# Searching crystals that contain tantalum for a chosen formation energy

Here the question is which of 10 crystals that contain tantalum reaches a formation energy of −0.4140 eV/atom, within 0.1000 eV/atom. The candidates are calculated with r2SCAN+rVV10 in VASP 6.6.1, one at a time. For each candidate we already know the mean atomic mass, as the following table shows.

| candidate | structure | mean atomic mass (u) |
|---|---|---|
| TaMoTeS3 | P3m1 | 83.45 |
| RbNaTa2O6 | Amm2 | 56.64 |
| TaSnTe4 | P2/m | 135.01 |
| TaNb2WC2 | P3m1 | 95.77 |
| Ta2WMoSe8 | Imm2 | 106.12 |
| TaMoSn2S8 | Pmm2 | 64.23 |
| TaAu3 | P4/mmm | 192.96 |
| K2TaNbO6 | C2 | 44.80 |
| TaWTeSe3 | P3m1 | 121.55 |
| TaNb2MoC2 | P3m1 | 81.12 |

For crystals that contain tantalum, a higher mean atomic mass has mostly gone together with a higher formation energy in earlier results. We use this to decide which candidate to try. First we calculate RbNaTa2O6 and obtain −2.9329 eV/atom. That is too low, so the next candidate should have a higher mean atomic mass: TaAu3, at 192.96 u. It gives −0.0818 eV/atom. Too high. TaSnTe4, with a lower mean atomic mass of 135.01 u, comes next. It yields −0.2705 eV/atom. Joining the last two results with a straight line points to a mean atomic mass near 90.94 u. The closest remaining candidate is TaNb2WC2, at 95.77 u, which yields −0.4830 eV/atom. With this result the search ends: this crystal is the one that was looked for.